We want to find the pressure that brings the minimum direct gap of PbTe (rock salt) to 0.89 eV, within 0.01 eV. The minimum direct gap is calculated with G0W0@PBE, using ABINIT 10.8.3. The structures used here come from an earlier relaxation with PBEsol. Only the settings 0, 0.5, 1, 1.5 and 2 GPa can be used for the calculations.

Starting at 0.5 GPa, the calculation gives 0.92 eV. That is above the target, but one point does not tell which way to go. A run at 0 GPa gives 0.95 eV.

A linear estimate from the last two runs puts the target at about 1.00 GPa. We run the nearest available setting, 1 GPa, and get 0.89 eV. That is within the accepted range of the target, so the search finishes here.